At what strain along [0001] under uniaxial stress does the band gap of CdZnS2 (R3m) equal 1.894 eV to within 0.004 eV? This is determined by r2SCAN calculations in VASP. Runs can be performed at -2.4, -1.6, -0.8 and 0 %, and at no other setting.

At 0 % the calculation yields 1.815 eV. An extreme setting was used first and gave a value below the target. The search is thus confined to the settings on the opposite side, of which -0.8 % is taken next. It yields 1.848 eV. The linear estimate based on the last two runs is -1.92 %. At -1.6 %, the nearest setting available, the result is 1.875 eV. Assuming a straight line through the last two results, the target lies near -2.16 %. The run is made at the closest available setting, -2.4 %, and gives 1.895 eV. The result lies within the tolerance, so the search ends here.